We determine the strain along [0001] under uniaxial stress at which the volume per atom of Al2InBP4 (P3m1) reaches 20.421 Å³ to within 0.010 Å³, using GFN1-xTB calculations performed with tblite 0.8.0. Calculations could be carried out only at -0.75, 0, +0.75 and +1.5 %.

The search starts at 0 % and returns 20.277 Å³. The value obtained so far is too low. Since stretching a crystal usually gives it more volume, the next run used +0.75 %, which gave 20.347 Å³. A linear estimate based on the last two runs places the target near +1.54 %. The closest available setting is +1.5 %, which yields 20.420 Å³. This value lies within the tolerance, and the search therefore ends after three runs.

The following table summarises all runs in the order in which they were performed.

| strain (%) | volume per atom (Å³) |
|---|---|
| 0 | 20.277 |
| 0.75 | 20.347 |
| 1.5 | 20.420 |